### Tuning the minimum direct gap of Ge4Se3S (Pm) by pressure

For Ge4Se3S (Pm), the question was at which pressure its minimum direct gap would equal 0.866 eV, to within 0.010 eV. Runs with rev-vdW-DF2 in VASP 6.6.1 were made to answer it. Only the settings 0, 2, 4 and 6 GPa were available for the runs.

The search began at 0 GPa, which gave 0.975 eV. Since the first run was at the limit of the range and gave too high a value, every remaining candidate lay on one side of it. The following run used 2 GPa and returned 0.861 eV. This met the target within the tolerance, which concluded the search. According to an interpolation between the runs, exactly 0.866 eV corresponded to about 1.91 GPa.